Among 10 crystals that contain lead, we seek one whose elastic constant C11 is 138.34 GPa within 8.00 GPa, calculating candidates one by one with PBEsol in the unnamed code.

Earlier calculations give the volume per atom of each candidate, as listed in the table below.

```
candidate  structure  volume per atom (Å³)
Ge3Pb          P-4m2                27.034
ZnCu2PbS4      I-42m                20.167
Pb2SeS          P3m1                33.208
MgPb2Br6       P-31m                31.598
TiFePb2O6     P4/mmm                11.592
CoPb2         I4/mcm                20.145
Ba2ZrPbO6      Fm-3m                15.064
CuPbAs      P4_2/mmc                25.786
SrHf2PbO6     P4/mmm                13.903
Pb3TeSeS        P3m1                29.019
```

In earlier results for crystals that contain lead, the volumes per atom and elastic constants C11 have mostly moved in opposite directions, a larger volume per atom usually meaning a lower elastic constant C11. The selection follows this pattern.

The first candidate is ZnCu2PbS4, whose elastic constant C11 comes out at 93.28 GPa.

Being too low, the result points towards a smaller volume per atom. The choice falls on Ba2ZrPbO6 (15.064 Å³), which gives 264.42 GPa.

A linear estimate places the target at a volume per atom of about 18.823 Å³, and the remaining candidate nearest to it is CoPb2, whose volume per atom is 20.145 Å³. Its result is 160.36 GPa.

The results so far, read alongside the rule that has steered the search, suggest that the desired crystal should have a volume per atom between 20.145 Å³ and 20.167 Å³. No untried candidate lies in this interval, so the search ends here after three runs, the closest result having been 160.36 GPa, for CoPb2.